Using PET-OMAD-S+D3(BJ) in UPET, I calculate the energy above the bulk of 11 sheets that contain tungsten one at a time until one gives 0.61 J/m² within 0.01 J/m².

Earlier calculations provide the layer spacing for each candidate, as follows.

| candidate | form | layer spacing (Å) |
|---|---|---|
| WMoTe2S2 | 3 layers | 6.22 |
| WMoS4 | 2 layers | 5.88 |
| WTeS | 5 layers | 6.32 |
| Cu2WS4 | 3 layers | 4.80 |
| WMoSe2S2 | 3 layers | 6.04 |
| W2MoS6 | 2 layers | 5.85 |
| W2TeS3 | 2 layers | 6.26 |
| WMoO4 | 2 layers | 5.05 |
| W2Mo2SeS7 | 2 layers | 5.90 |
| W5Se4S6 | 2 layers | 6.05 |
| WMoSe4 | 2 layers | 6.23 |

Among sheets that contain tungsten, those with a larger layer spacing have mostly shown a higher energy above the bulk in earlier results. I relied on this when selecting candidates.

W2Mo2SeS7 comes first, and its energy above the bulk is 0.92 J/m². The result is too high. I move to a smaller layer spacing and try Cu2WS4 (4.80 Å), which gives 0.62 J/m². This is the crystal I was looking for.